### Formation energy among crystals that contain barium

Goal: find, among 16 crystals that contain barium, a crystal whose formation energy is within 0.1000 eV/atom of -0.4308 eV/atom. The formation energy of each candidate is calculated separately with PBEsol in VASP 6.6.1.

Earlier calculations give the volume per atom of each candidate, listed below.

```
candidate               structure  volume per atom (Å³)
BaGe2SnO7                    Imma                11.803
Ba3Ta2CoO9                  P-3m1                13.337
BaCSIN                     P2_1/m                26.140
BaNaF3           cubic perovskite                14.710
BaRh2As2                   I4/mmm                20.662
Ba2CdHgO4                  P4/mmm                20.458
BaZrIr6Si4                 P6/mmm                16.352
BaCaSn2O6                    Pmm2                13.659
Ba3Al2Si2                    Immm                30.209
Ba2TiMnO6                   Fm-3m                12.027
Ba3Y2O5F2                  I4/mmm                17.710
Ba2Sr3Ta2Nb2O15              P3m1                13.618
BaNi2As2                     C2/m                19.455
BaSrSi4                      P2/m                23.795
Ba2ClF3                     Pn-3m                22.977
BaAlAg2                      R-3m                26.052
```

Within crystals that contain barium, earlier results link a larger volume per atom to a higher formation energy in most cases. Candidates are chosen with this in mind. First, BaCSIN is calculated. Its formation energy is -0.9439 eV/atom. That is too low, so a crystal with a larger volume per atom comes next: Ba3Al2Si2, with a volume per atom of 30.209 Å³. It gives -0.3965 eV/atom. This value matches the target of -0.4308 eV/atom within the tolerance, so the search ends with this crystal.